At which biaxial strain in the (0001) plane does TaSi4C5 (P3m1) attain an in-plane stress of -3.513 GPa, to within 0.800 GPa? This was determined from PBEsol calculations performed with VASP 6.6.1. Calculations are available only at the following settings: -1.5, -0.75, +0.75 and +1.5 %.

The first setting, +0.75 %, gives a value of 3.785 GPa.

Because more stretching needs more tensile stress, a value that is too high indicates on which side the target lies. The next run was therefore made at -0.75 % and yielded -3.988 GPa. The result is within the tolerance, so no further runs were required.